Finding the biaxial strain in the (001) plane that sets the Poisson's ratio of TiSi3C4 (P-4m2)

For TiSi3C4 (P-4m2), the biaxial strain in the (001) plane is changed until the Poisson's ratio is 0.3427, within 0.0040. All runs are done with PBEsol in Quantum ESPRESSO. Only the values -2, -1, 0, +1 and +2 % can be sampled in the calculations.

The first run, at 0 %, gives 0.3006. Too low so far. To find the direction, a second run is made at +1 %, giving 0.2848. From a straight line through the last two points, the target lies at about -2.7 %. The run at -2 % gives 0.3432. This meets the target of 0.3427 within the tolerance. The search ends.

The runs are collected in the table that follows, in the order they were carried out.

```
strain (%)  Poisson's ratio
0                    0.3006
1                    0.2848
-2                   0.3432
```